In this exercise we ask at which biaxial strain in the (001) plane the mean nearest-neighbour distance of Ta3NbN4O4 (Cm) reaches 1.963 Å, within 0.001 Å. We answer the question with vdW-DF-C09 calculations in SIESTA 5.4.2. You are limited to the settings 0, +1, +2 and +3 %, and no runs can be made at values in between.

We begin with a run at 0 %, which gives 1.942 Å. Our current result is too low, and we know that stretching a crystal usually moves its atoms apart. This tells us which side of the range to search, and the next run, with +2 %, gives 1.956 Å. A linear estimate from the last two runs puts the target at roughly +3.0 %. The nearest setting available is +3 %, which gives 1.963 Å. This meets the target of 1.963 Å within the tolerance, and the search is complete.